## Finding the right effective hole mass among crystals that contain bromine

The goal was to find, among 8 crystals that contain bromine, a crystal with an effective hole mass of 1.3 mₑ, give or take 0.1 mₑ. Candidates were calculated one by one with PBEsol in Quantum ESPRESSO 7.5. The table below shows the minimum direct gap for every candidate, taken from earlier calculations.

| candidate | minimum direct gap (eV) |
|---|---|
| InBr (Cmcm) | 0.9 |
| RbBr (rock salt) | 4.2 |
| TlBr (rock salt) | 1.8 |
| NaAgIBr (R3m) | 1.9 |
| Cs2Pb2Br5Cl (Fmm2) | 1.7 |
| CsKBr2 (P-3m1) | 4.3 |
| NaIBr2O2 (Cmcm) | 2.1 |
| TlPbBrCl2 (Pmma) | 2.0 |

The choice of candidates drew on a pattern seen earlier in crystals that contain bromine: where the minimum direct gap was larger, the effective hole mass was mostly larger as well. The calculation for TlPbBrCl2, the first candidate, gave 0.4 mₑ. The result fell short, so a crystal with a larger minimum direct gap came next. RbBr, at 4.2 eV, gave 1.3 mₑ. With that result, the search had found its crystal after two runs.